**Candidates among crystals that contain oxygen for a specified volume per atom**

This brief looks among 10 crystals that contain oxygen for one with a volume per atom of 13.98 Å³, with a tolerance of 0.10 Å³. Runs use MACE-MPA-0 in MACE, one candidate at a time.

Below, I list the known mean atomic mass of every candidate.

```json
[
  {"candidate": "Ca4SbAsO (I4mm)", "mean atomic mass (u)": 53.3},
  {"candidate": "BaSrHf2O6 (P4_2/mcm)", "mean atomic mass (u)": 67.8},
  {"candidate": "Zn2Cd2GeSnO8 (Pmm2)", "mean atomic mass (u)": 48.2},
  {"candidate": "TiIrO4 (Cmmm)", "mean atomic mass (u)": 50.7},
  {"candidate": "SmAsO4 (I4_1/a)", "mean atomic mass (u)": 48.2},
  {"candidate": "Na2AlInSi4O12 (C2)", "mean atomic mass (u)": 24.6},
  {"candidate": "ZrSn2Pb3O9 (P4/mmm)", "mean atomic mass (u)": 72.9},
  {"candidate": "NaNbO3 (R-3)", "mean atomic mass (u)": 32.8},
  {"candidate": "CsScHf2O6 (P4/mmm)", "mean atomic mass (u)": 63.1},
  {"candidate": "Li2ZnSiGeO6 (P2)", "mean atomic mass (u)": 25.1}
]
```

Within crystals that contain oxygen, earlier results link a higher mean atomic mass to a larger volume per atom in most cases. I let this steer the search.

I start with TiIrO4, which gives 11.09 Å³.

Below the target, so the next candidate should have a higher mean atomic mass. CsScHf2O6, at 63.1 u, gives 13.99 Å³.

This is the crystal I was looking for, so the search ends here.